## Matching a desired energy above the bulk within sheets that contain zirconium

This study searches 9 sheets that contain zirconium for an energy above the bulk of 0.63 J/m² within 0.01 J/m². Each candidate is evaluated in turn with PBE+D3(BJ) as implemented in GPAW 26.7.0. Previously computed values of the mean nearest-neighbour distance are collected for all candidates in the following table.

```json
[
  {"candidate": "ZrTe2", "form": "5 layers", "mean nearest-neighbour distance (Å)": 2.883},
  {"candidate": "ZrHf4Se10", "form": "2 layers", "mean nearest-neighbour distance (Å)": 2.672},
  {"candidate": "ZrHfSeS3", "form": "2 layers", "mean nearest-neighbour distance (Å)": 2.564},
  {"candidate": "ZrCl2", "form": "5 layers", "mean nearest-neighbour distance (Å)": 2.590},
  {"candidate": "Zr3TaTe8", "form": "2 layers", "mean nearest-neighbour distance (Å)": 2.846},
  {"candidate": "ZrHfTe2Se2", "form": "3 layers", "mean nearest-neighbour distance (Å)": 2.736},
  {"candidate": "ZrPtSe2S2", "form": "single layer", "mean nearest-neighbour distance (Å)": 2.482},
  {"candidate": "ZrVAs2Cl2", "form": "2 layers", "mean nearest-neighbour distance (Å)": 2.499},
  {"candidate": "ZrBrN", "form": "single layer", "mean nearest-neighbour distance (Å)": 2.387}
]
```

Among sheets that contain zirconium, previous calculations show that a larger mean nearest-neighbour distance generally accompanies a higher energy above the bulk. The selection is informed by this correlation.

The search starts with ZrPtSe2S2, yielding 0.50 J/m². With the value too low, a larger mean nearest-neighbour distance is sought, and ZrHf4Se10 (2.672 Å) is selected. It returns 0.46 J/m². Contrary to expectation, ZrHf4Se10 takes the result further from the target. The mean nearest-neighbour distance is thus not all that matters, and the search proceeds. Since the result lies below the target, the next candidate should have a larger mean nearest-neighbour distance. The choice is Zr3TaTe8 (2.846 Å), giving 0.62 J/m². The target is reproduced within the tolerance, and this crystal is accordingly selected.